The task in this entry is to find the share of V replaced by Cr at which the formation energy of TaVC2 (P-6) comes to -0.019 eV/atom, with a tolerance of 0.005 eV/atom. I use PBE in VASP. I can only run calculations at the following settings: 0, 33.3, 66.7 and 100 %.

A first calculation at 0 % yields -0.028 eV/atom.

The first run used a setting at one end of the available range, and its result was too low. Only the settings on one side of it are left, so I run 33.3 % next. It gives -0.004 eV/atom. Since the settings 0 % and 33.3 % are adjacent and bracket -0.019 eV/atom without either coming within the tolerance, no setting satisfies the target. I take 0 %, with -0.028 eV/atom, as the closest result. Linear interpolation between the two suggests about 12 %.